Finding the strain along a shortest lattice vector under uniaxial stress at which ZrSe2 (single layer) reaches a target maximum zone-centre phonon frequency without LO shift

The strain along a shortest lattice vector under uniaxial stress is sought at which the maximum zone-centre phonon frequency without LO shift of ZrSe2 (single layer) reaches 263.1 cm⁻¹, within 0.5 cm⁻¹. This is answered by calculations with PBEsol in GPAW. The runs are limited to -2.4, -1.2, 0, +1.2 and +2.4 %.

A first run at 0 % gives 257.4 cm⁻¹. This is too low. From one run, the direction is not known. So a second run is made at -1.2 %. It gives 260.1 cm⁻¹.

A straight line through the last two results points to about -2.5 %. The closest available setting, -2.4 %, gives 262.8 cm⁻¹. The result is close enough to 263.1 cm⁻¹, and the search is complete.

The table below lists each run from the text above. The order is that in which the runs were made.

```
strain (%)  max. phonon at Γ, no LO shift (cm⁻¹)
0                                          257.4
-1.2                                       260.1
-2.4                                       262.8
```